This search looks for a crystal with an effective hole mass of 0.62 mₑ, within 0.01 mₑ, among 10 single layers. Each candidate is calculated separately with rev-vdW-DF2 as implemented in VASP 6.6.1.

Earlier calculations give the following values of band gap for the candidates.

```
candidate   band gap (eV)
Mo2SeS3               1.7
Bi2Te3                1.0
W3Se2S4               1.8
HfPtSe2S2             0.5
MgH2O2                3.0
WMoTe2S2              1.3
Al2InTlBr8            2.4
WSe2                  1.6
Tl2O                  1.0
WS2                   1.9
```

Within single layers, earlier results associate a larger band gap mostly with a larger effective hole mass, which guides the choice.

For the first candidate, Bi2Te3, the effective hole mass comes out as 0.55 mₑ. Since the value falls short of the target, the search moves to a larger band gap and takes WMoTe2S2 (1.3 eV). Its result is 0.58 mₑ. A straight line through the last two results places the target at a band gap of about 1.7 eV. Of the remaining candidates, Mo2SeS3 comes closest, at 1.7 eV, and gives 0.62 mₑ. The value is within the tolerance of the target, so this is the crystal that was looked for, and three runs were needed.